Which of 13 crystals that contain calcium has a density of 2.584 g/cm³, within 0.100 g/cm³? We calculate the density for one candidate at a time with r2SCAN in the unnamed code. We already have the mean atomic mass for all candidates. The table lists it.

| candidate | structure | mean atomic mass (u) |
|---|---|---|
| Ba2CaTeO6 | Fm-3m | 53.83 |
| K2CaC2O6 | R-3m | 21.66 |
| CaO | CsCl type | 28.04 |
| CaIn2As2 | P6_3/mmc | 83.91 |
| CaPd2Ge2 | I4/mmm | 79.64 |
| CaS | rock salt | 36.07 |
| BaCaS2 | R-3m | 60.38 |
| CaTiO3 | cubic perovskite | 27.19 |
| CsCaF3 | cubic perovskite | 46.00 |
| NaCaBr3 | cubic perovskite | 60.56 |
| SrCaCl3 | P4mm | 46.81 |
| CaPb3S4 | Pm-3m | 98.74 |
| CsCaH3 | cubic perovskite | 35.20 |

In crystals that contain calcium, a higher mean atomic mass tends to come with a higher density. Earlier results show this, and it steers the next pick.

1. Starting with BaCaS2, we obtain 3.599 g/cm³.
2. We need to come down, so we choose CsCaF3, whose mean atomic mass is lower, at 46.00 u. This gives 4.134 g/cm³.
3. The result for CsCaF3 went the wrong way. The mean atomic mass does not fully control the result. The search continues. Since the value is too high, the next candidate has a lower mean atomic mass. That is K2CaC2O6, with 21.66 u. Its result is 2.630 g/cm³.

The target was 2.584 g/cm³, and this crystal meets it. We stop after three runs.